### The Fermi velocity of CaZn2 (P6/mmm) as a function of biaxial strain in the (0001) plane

For CaZn2 (P6/mmm), we need the biaxial strain in the (0001) plane at which its Fermi velocity comes to 6.495 ×10⁵ m/s within 0.050 ×10⁵ m/s. We find it with r2SCAN runs in VASP. We can run at -2, -1, 0, +1 and +2 % only.

Starting at 0 %, the calculation yields 6.311 ×10⁵ m/s. This lies below the target. A second run at -1 % sets the direction and gives 6.522 ×10⁵ m/s. That is close enough to the target of 6.495 ×10⁵ m/s, and the search stops here. Between the runs, an interpolation puts exactly 6.495 ×10⁵ m/s at about -0.87 %.